To determine the thickness of a film with (110) faces at which ZrN (rock salt) attains a surface energy of 3.177 J/m², within 0.008 J/m², a series of LDA calculations was carried out in VASP 6.6.1. Only the settings 4.8, 6.4, 8 and 9.6 Å can be examined, as the runs are restricted to these values.

A first run at 6.4 Å produces 3.143 J/m². This is too low, and a single run does not show in which direction to move, so a second calculation is made at 9.6 Å. It gives 3.025 J/m². A step in the opposite direction, to 4.8 Å, yields 3.179 J/m². This lies within the tolerance, and the search ended there.